We search for the biaxial strain in the (001) plane that brings the maximum zone-centre phonon frequency without LO shift of Pt3Rh (Cu3Au type) to 210.0 cm⁻¹, within 0.6 cm⁻¹, using r2SCAN calculations in the unnamed plane-wave code. The available settings are limited to -1.2, 0, +1.2 and +2.4 %.

At 0 %, the first run yields 203.3 cm⁻¹.

This lies below the target. To find the direction, a second run is made at −1.2 %, which gives 210.3 cm⁻¹. This lies within the tolerance, and the search is complete.